# Search among films with (10-10) faces for a given surface energy

The 11 films with (10-10) faces considered here are calculated one at a time with PBE in GPAW, until one gives a surface energy of 0.542 J/m² within 0.100 J/m². The mean nearest-neighbour distance of each candidate is known from earlier calculations and is listed below.

| candidate | crystal structure | film | mean nearest-neighbour distance (Å) |
|---|---|---|---|
| NbVC2(10-10) | R-3m | 3.6 Å | 2.04 |
| CdS(10-10) | P6_3mc | 10.9 Å | 2.49 |
| Nb2C(10-10) | CdI2 type | 10.8 Å | 2.16 |
| InAlN2(10-10) | R-3m | 5.4 Å | 1.97 |
| V2AlC(10-10) | P6_3/mmc | 10.1 Å | 2.17 |
| HfTa2C3(10-10) | P-3m1 | 8.3 Å | 2.10 |
| ZnSe(10-10) | wurtzite | 7.0 Å | 2.40 |
| CoNiTe4(10-10) | P-3m1 | 13.3 Å | 2.51 |
| GaAs(10-10) | wurtzite | 14.0 Å | 2.47 |
| GaSn(10-10) | NiAs type | 7.6 Å | 2.75 |
| MgTe(10-10) | wurtzite | 12.0 Å | 2.76 |

For films with (10-10) faces, earlier calculations indicate that the surface energy is mostly lower where the mean nearest-neighbour distance is larger. The selection of candidates follows this trend.

The first calculation, for Nb2C(10-10), yields 3.054 J/m².

The value lies above the target, so GaSn(10-10), whose mean nearest-neighbour distance of 2.75 Å is larger, is calculated next, giving 0.404 J/m².

With the result below the target, CoNiTe4(10-10) follows, having a mean nearest-neighbour distance of 2.51 Å, which is smaller. Its result is 0.524 J/m².

The result falls within the tolerance of the target, so this is the crystal being sought.